The task is to find the biaxial strain in the (001) plane at which AlGaIn2N4 (Cm) has a band gap of 1.645 eV, within 0.005 eV. For this, calculations are made with HSE06@PBE in GPAW. A different method, PBE, had been used to relax the crystal structures before these calculations were made. For this question, the settings at which runs can be carried out are -1, 0, +1 and +2 %, and no others.

A value of 1.716 eV is found in the first run, which is made at 0 %. So far the value is too high. One run is not enough to show which way to go, so the calculation is repeated at +2 %, giving 1.643 eV.

The difference from the target, 1.645 eV, is now within the tolerance, so the search can be ended. By interpolation between the runs, a value of exactly 1.645 eV is expected at about +1.95 %.